I am looking for a crystal among 9 crystals that contain carbon whose band gap is 1.324 eV, give or take 0.050 eV. Each candidate is calculated separately with HSEsol in VASP 6.6.1. Structural relaxation was done separately, with r2SCAN, before the calculations reported here. The mean atomic mass is already known for every candidate and is listed below.

```
candidate  structure  mean atomic mass (u)
HfSi2C3       Cmc2_1                  45.1
TiSi2C3         P3m1                  23.3
Ge5C            P3m1                  62.5
CaCN2           R-3m                  20.0
Ta2Nb2CN3         Cm                  75.2
SnCN2           R-3m                  39.7
Si2Ge2SnC       P3m1                  55.4
Ge3C            P3m1                  57.5
Sc3C2F         P-3m1                  29.6
```

Earlier results for crystals that contain carbon show that those with a higher mean atomic mass mostly have a smaller band gap. This relation guides the choice among the candidates. The first candidate is SnCN2, with a band gap of 1.002 eV. Since the result is below the target, I picked a crystal with a lower mean atomic mass: Sc3C2F, at 29.6 u. It gives 1.160 eV. Below the target, so next comes TiSi2C3, whose mean atomic mass is lower at 23.3 u. It gives 1.310 eV. This crystal meets the criterion, so I stopped after three runs.